Si5Ge2C3 (R3m): the biaxial strain in the (0001) plane is sought at which the volume per atom equals 14.26 Å³ within 0.03 Å³. Runs use PBE in VASP. The available settings are limited to 0, +1, +2 and +3 %.

The search begins at +3 %, with a result of 14.42 Å³. Current result: too high. Because stretching a crystal usually gives it more volume, the search moves to +2 %. Result: 14.25 Å³. The target was 14.26 Å³. This result is within tolerance, and the search stops here. Interpolation between runs puts exactly 14.26 Å³ at about +2.06 %.